Which of 13 crystals that contain tantalum has a bulk modulus of 205 GPa, within 8 GPa? To answer this, the bulk modulus is calculated with PET-OMat-S in UPET for one candidate after another.

For each candidate, the formation energy has been calculated before. These values are collected in the table below.

```
candidate	formation energy (eV/atom)
Ta2V3CN4 (Amm2)	-0.978
TaPt3 (Cu3Au type)	-0.575
TaNb3P2N2 (Pm)	-0.895
TaNbVCN2 (Pm)	-0.712
Zr2HfTaFe8 (P3m1)	-0.252
Ti2TaNiSi4 (Pm)	-0.487
Ta3Cr3Ga2 (Pmm2)	0.026
TiTaNb2Rh4 (Amm2)	-0.522
Ti2TaRu4W (P4/mmm)	-0.350
Ta2MoCN2 (Amm2)	-0.742
Ta3Ge5 (Pmmm)	-0.002
Ta3NbSe8 (C2/m)	-0.611
Ta2NbV3N6 (P-6)	-1.082
```

The selection is guided by a trend seen in earlier results for crystals that contain tantalum: a higher formation energy mostly comes with a lower bulk modulus.

1. The search begins with Zr2HfTaFe8. Its bulk modulus is 104 GPa.
2. The result is below the target. We therefore move to a crystal with a lower formation energy, namely Ta3NbSe8 (-0.611 eV/atom), which gives 65 GPa.
3. Against expectation, Ta3NbSe8 lies further from the target. The formation energy alone does not decide the outcome, so the search goes on. Since the value is too low, the next choice is Ta2NbV3N6, with a lower formation energy of -1.082 eV/atom. The result is 297 GPa.
4. From the last two results, a straight line reaches the target at a formation energy of roughly -0.895 eV/atom. The remaining candidate closest to this is TaNb3P2N2, at -0.895 eV/atom, and it gives 210 GPa.

With this result, the search for a crystal near 205 GPa is complete.